Calculations with PBEsol in VASP serve to establish the pressure at which Sn (diamond) attains a longitudinal speed of sound of 3.697 km/s, within 0.020 km/s. The available runs are restricted to the settings 0, 2, 4 and 6 GPa.

The first run, at 0 GPa, gives 3.518 km/s.

Because the initial run was made at the extreme setting and its value was too low, the search could continue in one direction only. At 2 GPa the value is 3.697 km/s.

The result agrees with the target of 3.697 km/s within the tolerance, so no further run is needed.